**Pressure required for a target volume per atom in Al2Ni2CuPt (P-4m2)**

At which pressure does the volume per atom of Al2Ni2CuPt (P-4m2) come to 14.09 Å³, within 0.20 Å³? Calculations with PET-OMat-S in UPET 0.3.1 answer this. The available settings are limited to 0, 5, 10 and 20 GPa, and no runs are possible between or beyond them.

The first run, at 0 GPa, gives 15.52 Å³. With the result too high, the choice of the next setting follows from the fact that pressure lowers the volume per atom. Running 10 GPa gives 14.42 Å³. That step was in the right direction but too short. We go further, to 20 GPa, which gives 13.64 Å³. Between 10 GPa and 20 GPa, two adjacent settings, the result passes through 14.09 Å³, yet neither setting lands within the tolerance. The closest result is 14.42 Å³, from 10 GPa. A linear estimate places 14.09 Å³ at roughly 14.2 GPa.